The question is which share of In replaced by Ga brings the density of InP (rock salt) to 5.84 g/cm³ within 0.04 g/cm³. I calculate this with r2SCAN in the unnamed code. I can give results for 0, 25, 50, 75 and 100 % only, since these are the settings at which runs are possible.

Starting at 25 %, I get 5.62 g/cm³. The value is too low. With only one run the direction is unknown, so I try 75 % next, which gives 5.20 g/cm³. Since the last step led away from the target, I switch to 0 % on the other side and obtain 5.84 g/cm³. This falls within the tolerance, so I ended the search.